# Finding the pressure that gives SrHfAl2O6 (P4/mmm) a target lattice parameter c

Which pressure brings the lattice parameter c of SrHfAl2O6 (P4/mmm) to 7.435 Å, give or take 0.004 Å? The answer comes from PBE calculations in GPAW 26.7.0. The data set covers 0, 1.5, 3 and 6 GPa and no intermediate settings.

At 0 GPa, the starting run gives 7.455 Å. It is known that pressure usually shortens the lattice parameters. With the current value too high, the next setting is 1.5 GPa, and it gives 7.435 Å. This is within the tolerance, so the search ends here.